The task is to find, among 10 films that contain indium, a crystal whose electron affinity is 4.22 eV within 0.03 eV. Each candidate is computed in turn with LDA in PySCF. Before these calculations, all structures were relaxed with a different method, PBEsol. The band gap of each candidate is known from earlier calculations and is listed in the table below.

| candidate | crystal structure | film | band gap (eV) |
|---|---|---|---|
| AlIn4P5(11-20) | R3m | 6.1 Å | 0.6 |
| Al2InAs2P(100) | I-4m2 | 10.1 Å | 0.6 |
| In4SbPN2(100) | – | 8 Å, Sb at the surface | 1.0 |
| In3As2P(110) | C222_1 | 17.1 Å | 0.8 |
| Al2InAsP2(11-20) | P3m1 | 8.0 Å | 1.3 |
| In4AsPN2(100) | – | 8 Å, As at the surface | 0.9 |
| InAs(110) | zinc blende | 4.3 Å | 1.5 |
| In2CS(11-20) | P3m1 | 7.6 Å | 0.5 |
| AlIn2SbAs2(010) | Imm2 | 4.3 Å | 0.9 |
| In2PN(100) | – | 8 Å, P at the surface | 0.8 |

For films that contain indium, a larger band gap mostly goes with a smaller electron affinity, as earlier results show. We use this to choose. The first candidate is AlIn2SbAs2(010), whose electron affinity comes out as 4.03 eV. Too low, then. Next is In3As2P(110), whose band gap of 0.8 eV is smaller, and it yields 4.20 eV. Here we have found the crystal in question, and no further run is needed.